Calculations with MACE-MPA-0 in MACE are used to determine the strain along [1-100] under uniaxial stress at which CsTiBr3 (P6_3/mmc) attains a volume per atom of 34.69 Å³, to within 0.02 Å³. The search is confined to the settings 0, +1, +2 and +3 %, since these are the only ones at which a run can be made.

A first calculation at 0 % yields 34.31 Å³.

It is known that stretching a crystal usually gives it more volume. With the current value too low, this fixes the side on which the search must continue, and the run with +1 % returned 34.44 Å³.

On a linear estimate based on the last two runs the target lies at roughly +2.9 %. Of the settings available, +3 % comes closest, and there the result is 34.70 Å³.

This meets the target 34.69 Å³ within the tolerance, which concludes the search after three runs.